Here's the question: at which biaxial strain in the (110) plane does the volume per atom of Ba2TiSnO6 (P4/mmm) reach 13.800 Å³, to within 0.040 Å³? We answer it with r2SCAN calculations in VASP. Before guessing, remember that the setting can only be -2, -1, 0, +1 and +2 %, because those are the runs we are able to do.

Starting with 0 %, the result is 13.456 Å³. So far the result is too low. We know that stretching a crystal usually gives it more volume. That points us to +2 %, which comes out at 13.821 Å³. So we are within the tolerance of the target and can stop here. Between the runs, an interpolation puts exactly 13.800 Å³ at about +1.88 %.